# The biaxial strain in the (001) plane at which KLaSn2O6 (P4/mmm) reaches a target mean nearest-neighbour distance

We look for the biaxial strain in the (001) plane that brings the mean nearest-neighbour distance of KLaSn2O6 (P4/mmm) to 2.229 Å within 0.001 Å, using PET-OMat-S in UPET. Runs are possible at 0, +0.8, +1.6 and +2.4 %, and at no other setting.

We begin with 0 %. The result is 2.211 Å. We know that stretching a crystal usually moves its atoms apart. With the current value too low, this points to +0.8 %, which yields 2.217 Å.

The linear estimate from the last two runs points to about +2.40 %. We run at +2.4 %, the closest available setting, and obtain 2.231 Å. Between +0.8 % and +2.4 % the value crosses the target, so we pick +1.6 %. The result is 2.224 Å. Neither +1.6 % nor +2.4 % gives a result within the tolerance, although the target 2.229 Å lies between them and no setting exists in between. The best available choice is +2.4 %, with 2.231 Å. A linear estimate puts the target near +2.17 %.